The aim was to identify the pressure at which ZnCO3 (R-3c) has an entropy at 298 K of 14.8 J/(K·mol of atoms), within 0.1 J/(K·mol of atoms). To this end, PBEsol calculations were carried out with VASP. The search is limited to the values 0, 2.5, 5 and 10 GPa, at which calculations can be performed.

A value of 15.7 J/(K·mol of atoms) resulted from the initial run at 2.5 GPa. As the result exceeded the target and one run does not indicate the direction, a second calculation was performed at 5 GPa, yielding 15.4 J/(K·mol of atoms). The target is reached at about 10.0 GPa according to a straight line through the last two results. At 10 GPa, the closest available setting, 14.8 J/(K·mol of atoms) was found. This is within the tolerance, and the search was therefore ended.